## Matching a required maximum zone-centre phonon frequency without LO shift within crystals of space group P-3m1

The task is to find, among 11 crystals of space group P-3m1, one whose maximum zone-centre phonon frequency without LO shift is 681.26 cm⁻¹ within 20.00 cm⁻¹. The maximum zone-centre phonon frequency without LO shift comes from PBE calculations in the unnamed code, run for one candidate at a time.

The table lists the volume per atom for each candidate, as obtained in earlier calculations.

| candidate | volume per atom (Å³) |
|---|---|
| Hg2PbSe2S | 25.0 |
| AuRhSn2 | 21.3 |
| Ge3TeS2 | 22.3 |
| Li5Al4 | 16.0 |
| Cs2RbPb3I9 | 52.2 |
| ZnNiSn2 | 19.7 |
| Pb3TeS2 | 29.7 |
| Cs3Sb2Br9 | 40.9 |
| Ba3ZrSn2O9 | 14.7 |
| NbAlN2 | 9.8 |
| Sn3TeS2 | 27.4 |

The choice follows a trend seen in earlier results for crystals of space group P-3m1: those with a larger volume per atom mostly have a lower maximum zone-centre phonon frequency without LO shift.

For Sn3TeS2, the first candidate, the result is 210.45 cm⁻¹. That is too low, so the next pick has a smaller volume per atom: NbAlN2, with 9.8 Å³. It gives 686.68 cm⁻¹. With this result inside the tolerance, the search is complete after two runs.